We sought to identify which of 10 films that contain nitrogen has a band gap of 0.544 eV, to within 0.070 eV, by calculating the band gap of one candidate at a time with PBEsol in VASP 6.6.1.

The table below gives the mean nearest-neighbour distance of every candidate as known from previous calculations.

```
candidate,crystal structure,film,mean nearest-neighbour distance (Å)
GaIn3N4(010),Cm,8.6 Å,2.0147
CaMgC2N4(010),C2/m,3.4 Å,1.4622
ZrTi2N3(001),Immm,4.6 Å,2.1124
Hf4CN(010),Cmmm,3.8 Å,2.1979
CaGeN2(110),I-42d,3.8 Å,1.9102
WN(11-20),WC type,7.1 Å,2.1240
YSc4N5(100),I4/m,7.2 Å,2.0957
In3AsPN(100),Imm2,8.0 Å,2.3488
Zr2CN(11-20),R-3m,9.8 Å,2.2172
InAlN2(11-20),P3m1,6.6 Å,1.9035
```

For films that contain nitrogen, previous calculations indicate that those with a larger mean nearest-neighbour distance mostly have a smaller band gap, and the next candidate was chosen on this basis.

1. ZrTi2N3(001) was calculated first, with a band gap of 0.000 eV.
2. To raise the value, a candidate with a smaller mean nearest-neighbour distance was selected. GaIn3N4(010), with 2.0147 Å, gave 0.560 eV.

This crystal thus satisfies the target of 0.544 eV and concludes the search.